Which of these 11 crystals that contain niobium has a formation energy of -1.2869 eV/atom, give or take 0.1000 eV/atom? We go through them one by one, computing the formation energy with PBE in VASP 6.6.1.

For every candidate the mean atomic mass is already known, and here it is:

| candidate | structure | mean atomic mass (u) |
|---|---|---|
| Ti2NbVSi8 | C222 | 38.69 |
| TaNbAsP | Pmm2 | 94.94 |
| NbWO4 | Cmmm | 56.79 |
| Sr4Nb2O9 | P-3m1 | 45.35 |
| NbSiO4 | Cmmm | 30.83 |
| Nb4AlGaC2 | P-6m2 | 61.54 |
| NbCr2RuC2 | P4mm | 53.66 |
| NbRuPb2O6 | P4/mbm | 70.44 |
| NbGe2 | P6_222 | 79.39 |
| LiNbO2 | P-6m2 | 32.96 |
| HfNb | Cmmm | 135.70 |

For crystals that contain niobium, earlier results show that the mean atomic mass and the formation energy mostly rise together, with a higher mean atomic mass going along with a higher formation energy, and that guides the search.

1. The first candidate is Sr4Nb2O9, with a formation energy of -2.8932 eV/atom.
2. Since that is too low, NbGe2, with a higher mean atomic mass of 79.39 u, is next. Result: -0.3463 eV/atom.
3. Drawing a straight line through the last two points, the target should sit near a mean atomic mass of 66.82 u. The closest remaining candidate is NbRuPb2O6, at 70.44 u, which gives -1.5905 eV/atom.

If you put the results up on the board next to the rule that guided the search, they say the mean atomic mass of the crystal we are looking for ought to lie between 70.44 u and 79.39 u. When we check the candidates we have not tried yet, though, none of them lands in that range. The nearest result was -1.5905 eV/atom, which came from NbRuPb2O6.